The search covers 13 crystals that contain tantalum, with the aim of finding a formation energy of -0.493 eV/atom (tolerance 0.100 eV/atom). Candidates were calculated one after another with PBE in VASP. Earlier calculations give the following values of the mean nearest-neighbour distance for the candidates.

| candidate | structure | mean nearest-neighbour distance (Å) |
|---|---|---|
| Li2ScTaTe4 | P2/m | 2.875 |
| Hf5TaN6 | Amm2 | 2.243 |
| Ta7WSi2C6 | Cm | 2.151 |
| Y2TaPO8 | Cm | 1.885 |
| HfTiTa2O8 | Cmmm | 2.035 |
| TaCu | R-3m | 2.801 |
| CsLiTa2O6 | Amm2 | 2.016 |
| TaWB2 | R-3m | 2.254 |
| HfTa3C2N2 | P3m1 | 2.266 |
| ZrTaB2 | R-3m | 2.345 |
| KNaTa2O6 | P4/mmm | 2.161 |
| TiTaMo6 | P4/mmm | 2.749 |
| Ta3Nb3C2N4 | C2 | 2.099 |

For crystals that contain tantalum, earlier results indicate that the formation energy tends to be higher when the mean nearest-neighbour distance is larger. This was used to select the next candidate.

The calculation for CsLiTa2O6, taken first, yields -2.517 eV/atom.

Since the value falls short of the target, TiTaMo6 was taken next because of its larger mean nearest-neighbour distance of 2.749 Å. The result is -0.117 eV/atom.

Too high. Moving to a smaller mean nearest-neighbour distance, the next candidate is ZrTaB2 (2.345 Å), which yields -0.554 eV/atom.

This crystal meets the criterion, and the search stops here.